## Finding the biaxial strain in its plane that gives SnSb2Te4 (single layer) a chosen ionisation energy

This search asks which biaxial strain in its plane gives SnSb2Te4 (single layer) an ionisation energy of 4.920 eV, with a tolerance of 0.010 eV. The answer comes from a series of calculations with r2SCAN in VASP. The geometry of each crystal was taken from a previous relaxation, which used PBE as its method. Only -0.8, 0, +0.8 and +1.6 % are available as settings for the runs, and any answer must be chosen from among them.

A first run at 0 % gives us 5.029 eV. So far the result is too high. With only one point we do not know which way the setting should move, so a second run at +0.8 % follows, giving 5.141 eV.

If we draw a straight line through the two most recent results, it meets the target near -0.78 %. We therefore run at -0.8 %, the closest available setting, and get 4.914 eV. That result is close enough to the target, 4.920 eV, and the search ends after three runs.